Among 11 crystals that contain molybdenum, one with a phonon-limited resistivity at 300 K of 6.69 μΩ cm within 0.60 μΩ cm is sought. r2SCAN calculations in the unnamed code treat one candidate at a time. Earlier calculations give the Fermi velocity of each candidate, listed below.

```
candidate           mean Fermi velocity (×10⁵ m/s)
TiAlMo2 (P4/mmm)                              4.09
RuMoGe (P-6m2)                                5.42
WMo (P4/nmm)                                  5.56
NbWMo2 (F-43m)                                7.62
RhIrWMo (Pmmm)                                7.38
Nb2Mo (P-3m1)                                 5.60
NbVMo2 (F-43m)                                6.25
VMo2 (I4/mmm)                                 7.11
Ti2GaMo (P4/mmm)                              3.86
NbWMo2 (P4/mmm)                               7.53
NiMo3 (Cu3Au type)                            5.46
```

Within crystals that contain molybdenum, earlier data link a higher Fermi velocity with a lower phonon-limited resistivity at 300 K in most cases. This guides the choice, and the rule is not applied beyond crystals that contain molybdenum.

The search begins with Ti2GaMo, whose phonon-limited resistivity at 300 K comes out at 24.91 μΩ cm. The next candidate, NbWMo2 (P4/mmm), has a higher Fermi velocity of 7.53 ×10⁵ m/s and gives 4.17 μΩ cm. A straight line through the last two results puts the target at a Fermi velocity of about 7.08 ×10⁵ m/s. VMo2 comes nearest among those left (7.11 ×10⁵ m/s) and gives 4.82 μΩ cm. A linear estimate through the last two points gives a Fermi velocity of about 5.90 ×10⁵ m/s, so Nb2Mo, at 5.60 ×10⁵ m/s, is next. It yields 9.03 μΩ cm. The last two results, joined by a straight line, point to a Fermi velocity of about 6.44 ×10⁵ m/s. Of the remaining crystals, NbVMo2 (6.25 ×10⁵ m/s) is nearest, with 6.50 μΩ cm. The search stops here, since this crystal meets the target. Total: five runs.